At which share of P replaced by N does the mean nearest-neighbour distance of GaAlP2 (P-4m2) come to 2.0514 Å, within 0.0100 Å? This is determined here by calculations with PET-OMat-S, carried out in UPET. Only the settings 0, 25, 62.5, 75 and 100 % were available for the runs.

We start at 100 %, where the calculation yields 1.9282 Å. The opening run sat at one end of the available settings, and the value it produced was too low. The remaining candidates all lie on one side, so 62.5 % comes next. Its result is 2.0495 Å. The result lies within the tolerance, and the search is complete after two runs.